# Finding the biaxial strain in the (110) plane that gives a target Fermi velocity for LaZn (CsCl type)

Target: Fermi velocity of LaZn (CsCl type) equal to 4.46 ×10⁵ m/s within 0.01 ×10⁵ m/s, varying biaxial strain in the (110) plane. Method LDA (VWN), code FLEUR MaX-R8.1. All calculations use structures relaxed previously with PBEsol. The setting can only take the values -1.5, -1, -0.5 and 0 %.

I began at 0 % and got 4.42 ×10⁵ m/s. Too low at the extreme setting means the remaining settings are all on one side. The next run uses -0.5 % and returns 4.46 ×10⁵ m/s. That is close enough to 4.46 ×10⁵ m/s to be within the tolerance, so no further runs are needed.